# The volume per atom of BaMn2As2 (I4/mmm) as a function of biaxial strain in the (100) plane

The aim is to find, by calculation with PBEsol in VASP 6.6.1, the biaxial strain in the (100) plane for which the volume per atom of BaMn2As2 (I4/mmm) equals 21.505 Å³ within 0.060 Å³. Calculations are available at -2, -1, 0, +1 and +2 % and at no other settings.

We begin at −2 %, where the calculation yields 20.350 Å³. So far the result is too low. It is known that stretching a crystal usually gives it more volume, and this points the search toward −1 %. The value there is 20.642 Å³. Fitting a straight line to the last two runs gives an estimate of about +2.0 % for the target. With +2 % as the nearest available setting, the result is 21.542 Å³. This lies within the tolerance of the target, and the search ends after three runs.

Gathered here, in the order of their execution, are all the runs described in this section.

\begin{tabular}{lr}
\hline
strain (\%) & volume per atom (Å³) \\
\hline
-2 & 20.350 \\
-1 & 20.642 \\
2 & 21.542 \\
\hline
\end{tabular}